# Setting the volume per atom of Ga4TeSe3 (P3m1) by variation of biaxial strain in the (0001) plane

At which biaxial strain in the (0001) plane does the volume per atom of Ga4TeSe3 (P3m1) reach 26.167 Å³, within 0.030 Å³? This is determined by calculations with PET-OMat-S+D3(BJ) in UPET. Calculations can be carried out at -0.5, 0, +0.5 and +1 % and at no other settings.

The first run is made at -0.5 %. Result: 25.615 Å³.

The value so far is too low. Since stretching a crystal usually gives it more volume, the next setting was taken on the side this indicates: +0.5 %, which gave 25.974 Å³.

A straight line through the last two runs reaches the target at about +1.04 %. The nearest available setting, +1 %, gives 26.152 Å³.

This falls within the tolerance, so no further settings were tried.